To find a crystal among 16 films that contain magnesium with an ionisation energy of 6.377 eV to within 0.100 eV, sequential HSE06 calculations were carried out in the unnamed code.

The band gap of each candidate, known from earlier calculations, is listed below.

| candidate | crystal structure | film | band gap (eV) |
|---|---|---|---|
| Mg3N2(10-10) | P6_3/mmc | 12.0 Å | 1.3 |
| Mg2InCuS4(100) | I-42m | 5.6 Å | 2.1 |
| MgHgS2(010) | Cm | 10.3 Å | 2.6 |
| Sr2MgSb2(100) | Cmc2_1 | 7.1 Å | 0.8 |
| Mg2Cd3Te3Se2(010) | Cm | 8.9 Å | 2.6 |
| Mg2CdSeS2(010) | Cmc2_1 | 10.7 Å | 3.4 |
| MgTe(11-20) | NiAs type | 10.5 Å | 1.8 |
| MgZn2N2(10-11) | P-3m1 | 12.8 Å | 1.3 |
| Mg2SbN3(110) | Cmc2_1 | 5.1 Å | 1.9 |
| MgZn2P2(11-20) | P-3m1 | 7.8 Å | 1.6 |
| Mg6Se5S(010) | C2/m | 11.5 Å | 2.1 |
| MgSiO3(110) | Cmcm | 10.3 Å | 5.1 |
| La2MgHfO6(11-20) | R-3 | 5.7 Å | 4.9 |
| BaMgF4(010) | Cmc2_1 | 21.9 Å | 8.6 |
| MgVO3(010) | Cmcm | 20.3 Å | 3.6 |
| Mg2AlAgS4(100) | I-42m | 14.2 Å | 2.5 |

Candidates were chosen according to earlier findings for films that contain magnesium, in which a larger band gap mostly accompanied a higher ionisation energy. We began with MgZn2N2(10-11), which gave 4.251 eV. The result fell short of the target, so a candidate with a larger band gap was calculated next. For La2MgHfO6(11-20), with 4.9 eV, the result was 6.393 eV. This value fell within the tolerance, so the crystal was accepted and the search was concluded.